The task is to find the strain along [0001] under uniaxial stress at which InAlN2 (P3m1) has a band gap of 3.00 eV, within 0.02 eV, using PBE0@PBE in GPAW 26.7.0. The crystal structures were relaxed with PBEsol beforehand. Calculations are available only at the following settings: -4.5, -3, -1.5 and 0 %.

At 0 %, the first run yields 2.68 eV. Since the first run sat at the edge of the available settings and fell short, the next run uses -3 % from the remaining side. The result is 2.91 eV. A straight line through the last two runs reaches the target at about -4.2 %. The nearest available setting, -4.5 %, gives 3.00 eV. The result meets the target of 3.00 eV within the tolerance, so no further run is needed. The search took three runs.